I ask at which strain along [1-100] under uniaxial stress the transverse strain of Ga7Te10 (R32) reaches 0.46 %, within 0.04 %, and answer it with r2SCAN calculations in VASP. For this question I am restricted to runs at -2.4, -1.2, +1.2 and +2.4 %.

A first calculation at +2.4 % yields -0.40 %. With the value too low at this point, I use the fact that a crystal that is stretched in one direction usually shrinks across it. Accordingly I run +1.2 % next, which gives -0.22 %. A linear estimate from the last two runs puts the target near -3.3 %. I run at -2.4 %, the closest available setting, and get 0.47 %. So -2.4 % is the answer, with 0.47 %, reached in three runs.

The following table collects the runs I have described, kept in the order I ran them.

```
strain (%)  transverse strain (%)
2.4                         -0.40
1.2                         -0.22
-2.4                         0.47
```